## Finding the pressure that gives HfO2 (fluorite) a chosen density

Which pressure gives HfO2 (fluorite) a density of 10.978 g/cm³? We accept any result within 0.030 g/cm³. To find out, we run PBE calculations in VASP 6.6.1. Keep in mind that only a few settings are available. They are 0, 4, 8 and 12 GPa.

We begin at 8 GPa. The first run gives 11.036 g/cm³. The current value is too high. Here the physics helps, since pressure raises the density. The next setting is therefore 0 GPa. It gives 10.712 g/cm³. Runs at 0 GPa and 8 GPa enclose the target. The next setting, 4 GPa, sits between them. It yields 10.878 g/cm³. Between 4 GPa and 8 GPa there are no more settings to try. The target of 10.978 g/cm³ sits between their two results. Both results fall outside the tolerance. We report 8 GPa as the closest, with 11.036 g/cm³. A straight line through both results meets the target near 6.5 GPa.